# Biaxial strain in the (0001) plane as a means of fixing the mean nearest-neighbour distance of Zn4CdSe3S2 (R3m)

For Zn4CdSe3S2 (R3m), the biaxial strain in the (0001) plane is sought that gives a mean nearest-neighbour distance of 2.3959 Å, with a tolerance of 0.0020 Å. All runs use PBEsol in VASP. The available settings are limited to -2.4, -1.2, 0, +1.2 and +2.4 %, and each run uses one of these.

An initial run at 0 % returns 2.3879 Å.

At this stage the result is too low, and stretching a crystal usually moves its atoms apart. Setting +1.2 % is therefore run next. It gives 2.3953 Å.

This meets the target of 2.3959 Å within the tolerance, and the search stops here.